Choosing the pressure that gives Si3Ge (P-4m2) a target volume per atom

The volume per atom of Si3Ge (P-4m2) is to be brought to 19.497 Å³, within 0.060 Å³, by choosing the pressure. Calculations use PET-MAD-S 1.6 in UPET. Only the settings 0, 1.5, 3 and 6 GPa are available for calculation.

Run 1 is at 0 GPa and gives 20.760 Å³. The search has so far given a value that is too high. We used the fact that pressure lowers the volume per atom to choose the next setting. That setting is 3 GPa. The result is 20.076 Å³.

Drawing a straight line through the last two runs gives about 5.5 GPa. At 6 GPa, the nearest available setting, the result is 19.503 Å³. This is within the tolerance. The search is complete.